The density of CeO2 (fluorite) as a function of share of Ce replaced by Zr

Using PBEsol in VASP, we search for the share of Ce replaced by Zr at which CeO2 (fluorite) has a density of 6.576 g/cm³, to within 0.050 g/cm³. Calculations are available only at 0, 25, 75 and 100 %.

At 0 %, the first calculation yields 7.269 g/cm³.

At the extreme setting the first result was too high, which leaves settings on one side only. The next run, at 75 %, gave 6.583 g/cm³. The target of 6.576 g/cm³ is thus met within the tolerance, and the search stops here.